For Si2Ge3Sn (P3m1) I look for the strain along [0001] under uniaxial stress at which the uniaxial stress comes to 0.781 GPa, within 0.200 GPa, using SevenNet-l3i5 calculations in SevenNet 0.13.0. My calculations are limited to the following settings: -2, -1, +1 and +2 %.

My first calculation is at -1 %. It gives -0.875 GPa.

I have a value that is too low. Because more stretching needs more tensile stress, the next setting to try is +2 %, and it yields 1.673 GPa.

The linear estimate from the last two runs is about +0.9 %. The nearest setting I can use is +1 %, and there I obtain 0.845 GPa.

This is near enough to 0.781 GPa, and the search is finished.